Which of 8 sheets that contain selenium has an electron affinity of 3.7 eV, within 0.1 eV? Candidates are calculated one at a time with LDA in GPAW. Structures were relaxed beforehand with r2SCAN+rVV10. The table below collects the band gap of each candidate, known from previous calculations.

| candidate | form | band gap (eV) |
|---|---|---|
| Ge2Bi2Se5 | 2 layers | 0.42 |
| GeSnSeS | 2 layers | 0.87 |
| Sb4Te3Se3 | single layer | 0.30 |
| Ge2TeSe | 2 layers | 0.89 |
| PtSnSe4 | single layer | 0.80 |
| Sn2TeSe | 2 layers | 0.82 |
| SnSe | 3 layers | 0.77 |
| Ge2Sb2Se5 | 2 layers | 0.26 |

Within sheets that contain selenium, earlier results mostly pair a larger band gap with a smaller electron affinity. The selection follows this. Starting with GeSnSeS, the result is 4.2 eV. Too high. Next is Ge2TeSe, which has a larger band gap (0.89 eV), giving 3.7 eV. Close enough to 3.7 eV. This crystal is the one, found after two runs.